Search over biaxial strain in the (001) plane for a target effective electron mass of TaNbAl2O8 (Cm)

The target was an effective electron mass of 1.61 mₑ for TaNbAl2O8 (Cm), with a tolerance of 0.01 mₑ, and the setting to find was the biaxial strain in the (001) plane. All runs used PBEsol in the unnamed plane-wave code. The calculations could only be run at 0, +1.2, +2.4 and +3.6 %.

The starting point was 0 %, and the run there gave 1.44 mₑ. The result from the first run, made at an end setting, was too low. Because no setting existed past that end, the search could only continue in one direction, and +2.4 % gave 1.61 mₑ. That matched the target of 1.61 mₑ within the tolerance, so I stopped.